Finding the pressure that gives BaTi2PbO6 (Amm2) a target lattice parameter a

The question is which pressure brings the lattice parameter a of BaTi2PbO6 (Amm2) to 7.7577 Å within 0.0090 Å. I calculate this with PBEsol in Quantum ESPRESSO. I could only run the calculations at 0, 5, 10 and 20 GPa.

My first run is at 20 GPa and yields 7.6616 Å.

The last result was too low. Since pressure usually shortens the lattice parameters, the target lies toward 10 GPa, and that run gave 7.7553 Å.

This result is within the tolerance, which ends the search after two runs.